At which pressure does the density of RbCl (rock salt) reach 3.249 g/cm³, within 0.040 g/cm³? Calculations with PBE in CP2K 2026.2 answer this. No settings other than 0, 1.5, 3, 4.5 and 6 GPa are available for runs.

The search starts at 6 GPa, with a result of 3.355 g/cm³. So far the result is too high, and because pressure raises the density, the search moves to 4.5 GPa: 3.223 g/cm³.

This meets the target within the tolerance. The search ends after two runs. An interpolation between runs gives about 4.80 GPa for exactly 3.249 g/cm³.